At what strain along [001] under uniaxial stress is the volume per atom of ScAlInN3 (Imm2) equal to 10.695 Å³, within 0.004 Å³? PBEsol calculations in VASP give the answer. The search is limited to -1.5, -1, -0.5 and 0 %, as runs at other settings are not possible.

Starting at 0 % gives 10.777 Å³. The current value is too high. It is known that stretching a crystal usually gives it more volume. This points to -1 %, and the run there gives 10.721 Å³. By a straight line through the last two points, the target lies at about -1.46 %. -1.5 % is the nearest setting and gives 10.693 Å³. The result lies within the tolerance, so no further run is needed.